## Finding a target maximum zone-centre phonon frequency without LO shift among crystals that contain indium

Among 9 crystals that contain indium, we look for one that reaches a maximum zone-centre phonon frequency without LO shift of 667.08 cm⁻¹, within 20.00 cm⁻¹, calculating each candidate with PBEsol in the unnamed plane-wave code.

The following table collects the mean nearest-neighbour distance of the candidates, as earlier calculations give it.

| candidate | mean nearest-neighbour distance (Å) |
|---|---|
| GaInSe3 (C2/m) | 2.5590 |
| GaInCdO4 (Imma) | 2.0571 |
| Al2GaIn2P5 (R3m) | 2.3939 |
| InCuO2 (R-3m) | 1.9101 |
| YAlInN3 (P3m1) | 2.2346 |
| Al5InAs6 (P31m) | 2.4664 |
| InAu2Pd (P3m1) | 2.7683 |
| In6SbAs3P2 (P3m1) | 2.6104 |
| Li2YInO4 (I-4m2) | 2.1945 |

Among crystals that contain indium, a larger mean nearest-neighbour distance mostly goes with a lower maximum zone-centre phonon frequency without LO shift, as earlier results show. The search uses this to choose its candidates. Starting with In6SbAs3P2, we find a maximum zone-centre phonon frequency without LO shift of 309.59 cm⁻¹. Too low, so we pick a crystal with a smaller mean nearest-neighbour distance, namely GaInCdO4 at 2.0571 Å. It yields 626.51 cm⁻¹. From a straight line through the last two results, the target corresponds to a mean nearest-neighbour distance of about 1.9863 Å. Of the crystals left, InCuO2 (1.9101 Å) fits best and returns 655.78 cm⁻¹. This crystal is therefore the one the search looks for.